The task is to find the pressure at which the minimum optical phonon frequency of GeSnO4 (Cmmm) reaches 99.4 cm⁻¹, within 1.0 cm⁻¹. We answer this with PBEsol calculations in VASP. The workflow can run calculations only at 0, 2.5, 5 and 7.5 GPa.

The search begins with a run at 2.5 GPa, which gives 108.2 cm⁻¹. The value is too high. With only one run we cannot tell the direction, so we try 5 GPa next and get 99.3 cm⁻¹. With that, the target is reached within the tolerance and the workflow stops. If one interpolates between the runs, 99.4 cm⁻¹ itself falls at about 4.97 GPa.